### Selecting from crystals of three elements by transverse speed of sound

Candidates from 10 crystals of three elements are calculated one by one with PET-OMat-S in UPET until one has a transverse speed of sound of 2.14 km/s within 0.08 km/s. Values of volume per atom for all candidates, taken from earlier calculations, are as follows.

```json
[
  {"candidate": "FeCo6Pt (Cmcm)", "volume per atom (Å³)": 11.65},
  {"candidate": "LaPdPt4 (Cmmm)", "volume per atom (Å³)": 18.93},
  {"candidate": "Fe3Ni2Pd (C2/m)", "volume per atom (Å³)": 12.15},
  {"candidate": "Ni6SiTe2 (I4mm)", "volume per atom (Å³)": 14.37},
  {"candidate": "W3Mo2N5 (Cm)", "volume per atom (Å³)": 10.29},
  {"candidate": "Nb3Mn3Al2 (R3m)", "volume per atom (Å³)": 14.81},
  {"candidate": "TiSi3C4 (P-4m2)", "volume per atom (Å³)": 11.19},
  {"candidate": "HfWSi (Ima2)", "volume per atom (Å³)": 16.42},
  {"candidate": "Zn3CdSe4 (P-4m2)", "volume per atom (Å³)": 25.09},
  {"candidate": "SiTeO4 (Cmmm)", "volume per atom (Å³)": 11.22}
]
```

For crystals of three elements, earlier results indicate that the transverse speed of sound is mostly lower where the volume per atom is larger. This guides the choice. We start with TiSi3C4, whose transverse speed of sound comes out as 5.04 km/s. The value exceeds the target, so Zn3CdSe4, with a larger volume per atom of 25.09 Å³, comes next and gives 2.14 km/s. This crystal matches the target of 2.14 km/s within tolerance and is the one sought, found after two runs.